## Finding the share of P replaced by As at which Ca2PI (R-3m) reaches a target lattice parameter c

We want a lattice parameter c of 21.7560 Å for Ca2PI (R-3m), within 0.0060 Å. The setting to change is the share of P replaced by As. All runs are LDA calculations in CP2K 2026.2. The choice is limited to 0, 33.3, 66.7 and 100 %. A run at a setting in between is not possible.

Our first calculation is at 0 %. It yields 21.6802 Å.

The first run already sat at an end of the range and came out too low. So the search can only move in one direction. We try 33.3 % next. It gives 21.7217 Å.

Fit a straight line to the last two points. It predicts the target at about 61 %. So we try 66.7 %, which gives 21.7574 Å.

That is within the tolerance, so the search stops here.